Target: a volume per atom of 25.23 Å³ (tolerance 0.03 Å³) for CsCSN (Pnma), to be reached by adjusting the biaxial strain in the (001) plane. Method PBEsol, code Quantum ESPRESSO. The choice of setting is restricted to -1, -0.5, 0, +0.5 and +1 %.

The first run, at 0 %, gives 25.48 Å³.

The result so far is too high, and stretching a crystal usually gives it more volume. This points to −1 %. Result: 25.16 Å³.

The target is bracketed by −1 % and 0 %. Running at −0.5 %, in between, gives 25.32 Å³.

No setting meets the tolerance. −1 % and −0.5 % are neighbours and bracket the target of 25.23 Å³, but neither result is close enough. The closest is −1 %, with 25.16 Å³. Linear interpolation between the two reaches 25.23 Å³ at about −0.78 %.